The aim is to find the biaxial strain in the (100) plane at which Sc3AlN4 (Pmmm) has a density of 4.230 g/cm³ (tolerance 0.007 g/cm³). Calculations were run with MACE-MPA-0 in MACE 0.3.16. The available settings are limited to -0.75, 0, +0.75 and +1.5 %.

Starting at 0 %, the value obtained is 4.181 g/cm³. The value so far is too low. Since stretching a crystal usually lowers its density, the next run used -0.75 %, which gave 4.229 g/cm³. As this is close enough to the target of 4.230 g/cm³, no further runs were needed.